The target is a band gap of 0.246 eV for Ge9Sn (Imm2), with a tolerance of 0.020 eV. We vary the pressure and compute each setting with r2SCAN+D3(BJ) in VASP. We take the crystal structures as relaxed with PBEsol and do not relax them again. Runs are possible only at 0, 2, 4 and 6 GPa, and the search therefore stays within this set.

Starting at 0 GPa, we find 0.000 eV. The first run uses the outermost setting and returns a value that is too low, so every remaining candidate lies on one side of it. The next run uses 4 GPa and gives 0.365 eV. A straight line through the last two runs reaches the target at about 2.7 GPa. The nearest available setting is 2 GPa, and it gives 0.247 eV. That meets the tolerance, so no further run is needed.